Target: a band gap of 0.75 eV within 0.06 eV, among 10 crystals that contain selenium. Each candidate is calculated in turn with PBE in FLEUR. Geometries come from a prior relaxation with LDA.

The table gives the mean atomic mass, already known, for every candidate.

```
candidate                   mean atomic mass (u)
NaMoSe3 (cubic perovskite)                  71.2
MgCdSe2 (P3m1)                              73.7
KMo3Se3 (P6_3/m)                            80.6
NaNbSeS (P-6m2)                             56.7
GeBiSbSe4 (I-4m2)                          102.8
CdPbSeS (I-4m2)                            107.7
Mg2Zn3CdSe6 (P31m)                          69.2
ReMoSe2C2 (P2/m)                            77.4
Mg5SeS4 (I4/mmm)                            32.9
NaAlSeS (R3m)                               40.3
```

Earlier results for crystals that contain selenium show that a higher mean atomic mass mostly goes with a smaller band gap. This guides the choice among the candidates.

The search starts with ReMoSe2C2, whose band gap comes out as 0.00 eV.

The result is too low, so NaNbSeS follows, with a lower mean atomic mass of 56.7 u. It yields 0.61 eV.

This is too low, so a crystal with a lower mean atomic mass comes next: NaAlSeS, with 40.3 u. It gives 1.08 eV.

Mean atomic mass of the wanted crystal, as inferred from the results and the search rule: between 40.3 u and 56.7 u. No untried candidate lies in this range, so the search stops here. The closest value, 0.61 eV, belongs to NaNbSeS.